The goal is to find the biaxial strain in the (0001) plane at which the mean nearest-neighbour distance of Sn4Se3S5 (P3m1) comes to 2.634 Å, give or take 0.001 Å. The tool for this is PBE+D3(BJ), run in VASP. The calculations could be run only at -1.5, -1, -0.5 and 0 %.

At −1.5 %, the first calculation yields 2.619 Å. A known effect guides the next step: stretching a crystal usually moves its atoms apart. The value so far is too low. So the search moves to −0.5 %. That run gives 2.629 Å.

A linear estimate from the last two runs puts the target near 0.00 %. We run at 0 %, the nearest setting. The result is 2.634 Å. This result is close enough to the target of 2.634 Å. The search is over after three runs.